Search over biaxial strain in the (0001) plane for a wanted minimum direct gap in SiC (wurtzite)

At which biaxial strain in the (0001) plane does the minimum direct gap of SiC (wurtzite) reach 3.670 eV, within 0.020 eV? Answered by PBEsol calculations in Quantum ESPRESSO. Only -1.5, -0.75, 0, +0.75 and +1.5 % are available as settings.

Start at 0 %, giving 3.859 eV. The value is above target. One run does not show which way to go, so +0.75 % is tried next, giving 3.761 eV. The last two points, joined by a straight line, give about +1.45 %. Closest available is +1.5 %, giving 3.662 eV. This is within tolerance, and the search ends after three runs.

The table lists each run in sequence.

| strain (%) | minimum direct gap (eV) |
|---|---|
| 0 | 3.859 |
| 0.75 | 3.761 |
| 1.5 | 3.662 |